At which pressure does the band gap of BaTiO3 (Amm2) equal 3.53 eV, within 0.02 eV? Calculations with HSE06 in VASP settle it. The structures used here come from an earlier relaxation with PBE. Settings are fixed in advance. They are 0, 3, 6 and 9 GPa, and runs are possible at these only.

First run: at 3 GPa, the value is 3.66 eV.

The value is above the target. One run does not show which way to go. So a second run is made at 9 GPa, giving 3.45 eV.

A straight line through the last two runs reaches the target at about 6.7 GPa. The nearest available setting is 6 GPa. It gives 3.54 eV.

This is within the tolerance. The search ends.

Below is the full list of runs. The rows follow the order of the calculations.

| pressure (GPa) | band gap (eV) |
|---|---|
| 3 | 3.66 |
| 9 | 3.45 |
| 6 | 3.54 |